This search seeks the biaxial strain in the (010) plane at which the minimum direct gap of ZrTi3O8 (C222) equals 1.986 eV within 0.020 eV, computed with PBEsol in Quantum ESPRESSO 7.5. The calculations use structures previously relaxed with PBE. The accessible settings are restricted to -1.5, 0, +1.5 and +3 %.

We begin at 0 % and obtain 2.227 eV. A second point is needed, as the value is too high and its trend unknown. At +3 %, it is 1.985 eV. This is within tolerance, and the search ends.